The task is to find, among 11 crystals that contain palladium, a crystal whose density of states near the Fermi level is 0.24 states/eV per atom to within 0.01 states/eV per atom. Candidates are computed one by one with HSE06 in VASP. The crystal structures had been relaxed beforehand with a different method, r2SCAN.

As a guide, the following table lists the mean atomic mass of each candidate, which is known beforehand.

| candidate | structure | mean atomic mass (u) |
|---|---|---|
| Co3PdSi3Ge | R3 | 55.01 |
| Al3Pd5 | Cmmm | 76.63 |
| CoPdO2 | R-3m | 49.34 |
| PdTe | NiAs type | 117.01 |
| TiPdSi | P-62m | 60.79 |
| MnPd2Sn | Heusler | 96.62 |
| Al2Pd | antifluorite | 53.46 |
| CoNiPdSi6 | P3m1 | 43.62 |
| InPd3 | Cu3Au type | 108.52 |
| In2Pd | antifluorite | 112.02 |
| PdSi2 | fluorite | 54.20 |

Among crystals that contain palladium, a higher mean atomic mass has mostly gone together with a higher density of states near the Fermi level in earlier results, and we use this to choose.

We calculate CoNiPdSi6 first and obtain 0.13 states/eV per atom. That is too low, so next we take a crystal with a higher mean atomic mass: Al3Pd5, whose mean atomic mass is 76.63 u. It gives 0.25 states/eV per atom. Since the result lies within the tolerance, this is the crystal sought and no further candidates need checking.